Locating the thickness of a film with (111) faces that yields a desired minimum direct gap for CaF2 (fluorite)

Using Quantum ESPRESSO 7.5 with PBE, we search for the thickness of a film with (111) faces that brings the minimum direct gap of CaF2 (fluorite) to 6.87 eV within 0.01 eV. Runs can be carried out only at 6.4, 9.6, 12.7 and 15.9 Å, with no intermediate settings.

We start at 9.6 Å and obtain 6.81 eV.

Too low, but a single point leaves the direction open, so a second run follows at 6.4 Å. It yields 6.72 eV.

Since the value moved away from the target, the search turns to 12.7 Å, which returns 6.85 eV.

The last step went in the right direction but not far enough, so 15.9 Å is next. It gives 6.87 eV.

This lies within the tolerance, and the search ends after four runs.